Among 13 crystals that contain mercury, we look for one with a minimum optical phonon frequency of 29.2 cm⁻¹, within 5.0 cm⁻¹. Each candidate is calculated in turn with LDA in Quantum ESPRESSO.

For each candidate, the bulk modulus is already known from previous calculations:

```
candidate           bulk modulus (GPa)
ZnCd2HgS4 (P-4m2)                71.96
HgS (wurtzite)                   67.07
ZnHg2Te3 (I-4m2)                 50.30
HgF2 (fluorite)                 119.73
BeHgS2 (R3m)                     75.54
Hg4Te3Se (P-43m)                 51.41
Cu2HgSiS4 (I-42m)                94.37
MgHgO2 (R-3m)                   116.43
Zn3Hg2Te4Se (Imm2)               54.44
MgHgS2 (R3m)                     63.26
ZnCd2HgTe4 (P-4m2)               49.23
Cu2HgSiSe4 (I-42m)               77.26
Hg2SeS (P3m1)                    61.38
```

Within crystals that contain mercury, earlier results link a higher bulk modulus to a higher minimum optical phonon frequency in most cases. This points the search to the next candidate.

1. Starting with ZnCd2HgTe4, we obtain a minimum optical phonon frequency of 22.2 cm⁻¹.
2. This is too low, so a crystal with a higher bulk modulus is next: ZnHg2Te3, with 50.30 GPa. It gives 22.1 cm⁻¹.
3. For ZnHg2Te3 the value went the wrong way, although the rule of thumb suggested otherwise. The bulk modulus alone does not decide the outcome. To raise the result, we choose Zn3Hg2Te4Se, whose bulk modulus of 54.44 GPa is higher. The calculation gives 14.6 cm⁻¹.
4. Contrary to the expectation from its bulk modulus, Zn3Hg2Te4Se is further from the target. We continue with this in mind. To raise the result, we choose Hg2SeS, whose bulk modulus of 61.38 GPa is higher. The calculation gives 21.2 cm⁻¹.
5. The last two results, joined by a straight line, reach the target at a bulk modulus of about 69.79 GPa. Next comes ZnCd2HgS4, the closest left at 71.96 GPa, which gives 26.0 cm⁻¹.

With a value this close to the target of 29.2 cm⁻¹, this crystal is the answer, found after five runs.